## The lattice parameter b of PtRuS4 (Cmmm) as a function of pressure: search for the target value

At which pressure does the lattice parameter b of PtRuS4 (Cmmm) come to 7.62 Å, within 0.01 Å? This is answered by PBE calculations carried out in CP2K. The settings available for runs are limited to 0, 3, 6 and 9 GPa.

A first run is made at 0 GPa, giving 7.69 Å. It is known that pressure usually shortens the lattice parameters. With the current value too high, 6 GPa was therefore chosen next, and 7.56 Å was obtained.

Linear estimation from the last two runs gives about 3.2 GPa. The run is made at 3 GPa, the closest available, with the result 7.62 Å. This is within the tolerance, and the search ends.